The question for Al2O3 (C2/m) is at which share of Al replaced by Ga its volume per atom reaches 10.6 Å³, within 0.1 Å³. We are answering it with PBEsol calculations in VASP 6.6.1. Only 0, 25, 50, 75 and 100 % are open to us as settings for the runs.

Starting from 0 %, we get 9.4 Å³. A value that is too low from the very end of the range narrows things down to one side. Our next run therefore used 25 %, and it returned 9.7 Å³. We are heading the right way and need to go further, so the next run is at 50 %. It comes out at 9.9 Å³. Right direction, not far enough yet. Going on to 100 %, we get 10.6 Å³. This is close enough to the target of 10.6 Å³, and we stop after four runs.